## Screening crystals of four elements for a target effective hole mass

My aim is a crystal among 9 crystals of four elements with an effective hole mass of 0.94 mₑ, give or take 0.04 mₑ. I run LDA calculations in VASP for one candidate after another. Earlier calculations already provide the band gap of each candidate. I list these values here.

```
candidate          band gap (eV)
Hf2TeSO2 (P2_1)              1.7
Sc2GaPO7 (Cm)                4.5
Sr2CaTi3O9 (Cmmm)            1.8
BaCaCl2F2 (P4mm)             4.8
Y2Al3GaN6 (P3m1)             0.5
Al4Sb2AsP (I-4)              1.1
Li3PSe2S2 (Fmm2)             2.2
Y4Te4SeS (Imm2)              0.4
Y2ScGaN4 (Pm)                1.6
```

For crystals of four elements, the effective hole mass is mostly larger where the band gap is larger, according to earlier results. This guided my choice.

1. First I calculated Hf2TeSO2, and the effective hole mass is 0.54 mₑ.
2. The value is below the target. I therefore chose Li3PSe2S2, with its larger band gap of 2.2 eV, and got 0.95 mₑ.

This crystal is the one that matches the target of 0.94 mₑ, so the search is complete.